### A target elastic constant C12 among crystals of four elements

Which of 10 crystals of four elements has an elastic constant C12 of 50 GPa, within 5 GPa? To find out, we calculate the elastic constant C12 with MACE-MPA-0 in MACE 0.3.16 for one candidate after another. For each candidate, the volume per atom from earlier calculations is as follows.

| candidate | structure | volume per atom (Å³) |
|---|---|---|
| La2AgIrSb2 | R3m | 27.88 |
| CaCdAsCl | P-6m2 | 28.98 |
| VAlCo2O6 | R3 | 9.70 |
| MnCoNi3Pt3 | P4mm | 13.28 |
| Ga4In4Sb3As5 | P3m1 | 29.14 |
| Sr2ZrHfO6 | P4/m | 14.20 |
| LiFe6SiGe3 | R3m | 12.68 |
| ZrNb2WN4 | P3m1 | 11.05 |
| Al4Bi3AsO12 | R3m | 11.80 |
| Al2Ga3As2N3 | R3m | 15.39 |

Earlier results for crystals of four elements show that those with a larger volume per atom mostly have a lower elastic constant C12. This guides the choice of the next candidate.

1. We start with LiFe6SiGe3. Its elastic constant C12 is 113 GPa.
2. The value is too high, which points to a larger volume per atom. The next choice, Al2Ga3As2N3 at 15.39 Å³, yields 56 GPa.
3. The result lies above the target, so the search moves to a larger volume per atom. La2AgIrSb2, at 27.88 Å³, gives 51 GPa.

This crystal is the one the search was for. It took three runs to find it.